Which of 12 crystals that contain tin reaches a longitudinal speed of sound of 3.217 km/s, within 0.200 km/s? To answer this, the longitudinal speed of sound is computed with MACE-MPA-0 in MACE 0.3.16 for one candidate at a time.

Earlier calculations already provide the mean nearest-neighbour distance for every candidate, and these values are collected in the following table.

| candidate | mean nearest-neighbour distance (Å) |
|---|---|
| HfGe2SnO8 (I-4) | 1.85 |
| Si2Ge2Sn (Cm) | 2.45 |
| CdSnH2O4 (Pm) | 1.44 |
| Co3Cu3Sn2 (R-3m) | 2.54 |
| Cs2SnPbCl6 (P4/mmm) | 3.07 |
| Ge5Sn7 (P3m1) | 2.66 |
| ZrSi4Sn3S2O14 (Pm) | 1.75 |
| Ca2TiSnO6 (P4/mmm) | 2.11 |
| Ge5SnN8 (I-4) | 1.88 |
| AgSnBi (R-3m) | 2.89 |
| NbSnC2 (P-4m2) | 2.15 |
| Si3Sn5 (P-43m) | 2.65 |

Among crystals that contain tin, earlier results show that those with a larger mean nearest-neighbour distance mostly have a lower longitudinal speed of sound. This guides the choice of the next candidate. Beginning with CdSnH2O4, the workflow obtains a longitudinal speed of sound of 5.315 km/s. With the last result too high, Ca2TiSnO6 is chosen next for its larger mean nearest-neighbour distance of 2.11 Å. Its calculation gives 8.034 km/s. For Ca2TiSnO6 the value moved away from the target, which the rule of thumb did not predict. The mean nearest-neighbour distance therefore does not decide the outcome alone, and the search continues. Since the result lies above the target, a crystal with a larger mean nearest-neighbour distance is taken next: Cs2SnPbCl6, at 3.07 Å, which gives 3.181 km/s. This crystal satisfies the target within the tolerance, which ends the search after three runs.